The question here concerns Pd3Sn (Cu3Au type): for what biaxial strain in the (001) plane is its mean nearest-neighbour distance equal to 2.797 Å, within 0.004 Å? I address it with vdW-DF-C09, as implemented in SIESTA. Calculations are available only at the following settings: -3, -2, -1 and 0 %.

The run at 0 %, with which I began, gives 2.822 Å.

The search has so far produced a value that is too high. As stretching a crystal usually moves its atoms apart, the setting to try next is −1 %. Its result is 2.794 Å.

The result falls within the tolerance, and two runs were enough to reach it.

An interpolation between the runs puts the setting for exactly 2.797 Å at roughly −0.89 %.